The question: which of 13 crystals of space group Cc has a band gap of 5.3 eV, within 0.2 eV? We calculate the band gap with r2SCAN in VASP, one candidate at a time. For the structures, we relied on a prior relaxation with PBEsol.

For each candidate we already know the mean atomic mass, shown in the table below.

| candidate | mean atomic mass (u) |
|---|---|
| Ag2PbTe3 | 134 |
| Mg2HfSiO6 | 35 |
| Na4SnO3 | 32 |
| BiSbSe3 | 114 |
| Li3TaTe2Se2 | 77 |
| SiGe | 50 |
| Si3Ge3N8 | 30 |
| GaSbSe3 | 86 |
| BaAsBr | 97 |
| TiSiP2O | 31 |
| Nb4AsP3 | 67 |
| ScSbSe3 | 81 |
| SiO2 | 20 |

We can use a trend from earlier results. For crystals of space group Cc, the band gap is mostly smaller where the mean atomic mass is higher. The first candidate is SiO2, and its band gap comes out as 6.2 eV. Above the target, so we choose Mg2HfSiO6, whose mean atomic mass of 35 u is higher, and obtain 5.4 eV. This is the crystal we were looking for, found after two runs.